The question is which of 12 crystals that contain silicon has an elastic constant C44 of 112 GPa, within 3 GPa. I calculate the elastic constant C44 with PET-MAD-S 1.6 in UPET, one candidate at a time. For each candidate, the formation energy is known from earlier calculations:

```
candidate          formation energy (eV/atom)
V6AlSiC4 (P-6m2)                        -0.63
Si2PbN4 (R3m)                           -0.18
Cu2HgSiSe4 (I-4)                        -0.33
TiNb2Si2 (P4/mbm)                       -0.80
Si5Ge6Sn (P3m1)                          0.06
SiGe4Sn3 (P-43m)                         0.05
Si3P4 (P31c)                            -0.04
ZnCdSi (P-6m2)                           0.30
Si2Ge2PbC (P3m1)                         0.35
SiGe3Sn (R3m)                            0.06
TaSi8SnC10 (R3m)                        -0.10
TaSi4Ge4C (R3m)                          0.33
```

Earlier results for crystals that contain silicon show that those with a higher formation energy mostly have a lower elastic constant C44. This relation guides the choice among the candidates. I began with Cu2HgSiSe4. Its elastic constant C44 comes out as 32 GPa. Below the target, so next comes TiNb2Si2, whose formation energy is lower at -0.80 eV/atom. It gives 113 GPa. This crystal meets the criterion, so I stopped after two runs.